We seek the strain along [010] under uniaxial stress for which the calculated transverse strain of Li2TaNbO6 (C2) equals 0.221 % within 0.020 %. All runs use PBEsol in VASP. For this question, the available settings are -2, -1, +1 and +2 % only.

A first calculation at -1 % gives 0.101 %. So far the value is too low. It is known that a crystal that is stretched in one direction usually shrinks across it. The search therefore moves to -2 %, with the result 0.232 %. The result lies within the tolerance of the target value, and the search stops after two runs. Linear interpolation between the runs places the exact value 0.221 % at roughly -1.92 %.